# Searching crystals of space group P-42m for a given Debye temperature

Which of 11 crystals of space group P-42m has a Debye temperature of 166.0 K, within 5.0 K? The Debye temperature is calculated with Stillinger-Weber in LAMMPS 22 Jul 2025, one candidate at a time. Earlier calculations give the following values of mean nearest-neighbour distance for the candidates.

```
candidate,mean nearest-neighbour distance (Å)
Hg4Te2SeS,2.629
Zn2CdHgTe4,2.692
Zn4TeSe2S,2.439
Cd4Te2SeS,2.633
Zn4Te2SeS,2.467
ZnCdHg2Te4,2.715
Cd4TeSe2S,2.605
Zn4TeSeS2,2.425
Zn2CdHgS4,2.402
Hg4TeSe2S,2.606
ZnCdHg2S4,2.437
```

For crystals of space group P-42m, earlier results suggest that a larger mean nearest-neighbour distance usually comes with a lower Debye temperature, so the choice follows that trend.

The first candidate is Zn4TeSe2S. Its Debye temperature comes out as 296.1 K. A candidate with a larger mean nearest-neighbour distance should bring the value down. The next one is Zn2CdHgTe4, whose mean nearest-neighbour distance is 2.692 Å, and it gives 179.8 K. This is too high, so a crystal with a larger mean nearest-neighbour distance is taken next: ZnCdHg2Te4, with 2.715 Å. It gives 164.8 K. The search ends here after three runs: this crystal meets the target.